PBEsol calculations in VASP are used to find the biaxial strain in the (11-20) plane at which the mean nearest-neighbour distance of ScFeBi2O6 (R3) equals 2.050 Å to within 0.001 Å. Runs are available at 0, +1, +2 and +3 % and at no other settings.

The search opens with a run at 0 %, which gives 2.060 Å.

With the first run at a limit of the range and its value too high, the remaining choices all lie on one side. The run at +2 % yields 2.053 Å.

From the last two results, a linear estimate places the target at roughly +2.9 %. The run at +3 %, the nearest available setting, yields 2.050 Å.

That is within the tolerance, and the search stops here, after three runs in total.